The task is to find, among 9 crystals of space group C2, a crystal whose minimum direct gap is 4.6 eV to within 0.1 eV. Each candidate is calculated separately using VASP with LAK. For the structures I used geometries previously relaxed with PBEsol.

The following table lists the known mean atomic mass for each candidate.

| candidate | mean atomic mass (u) |
|---|---|
| LuYSi2O7 | 39.28 |
| Li6HS2Cl | 14.22 |
| HfSiO4 | 45.10 |
| Tl3Cu5O4 | 82.91 |
| Li4YNbO6 | 25.46 |
| Si2GePbO8 | 38.67 |
| Sn2Se3S | 84.40 |
| Li6HS2Br | 18.67 |
| AlCuAs2P2 | 50.39 |

Earlier results for crystals of space group C2 show that those with a higher mean atomic mass mostly have a smaller minimum direct gap, and I used this to guide my choice.

The first candidate is AlCuAs2P2, with a minimum direct gap of 1.6 eV. The value is below the target. I therefore chose Li6HS2Cl, with its lower mean atomic mass of 14.22 u, and got 4.6 eV. This crystal meets the target of 4.6 eV, and I stopped the search here.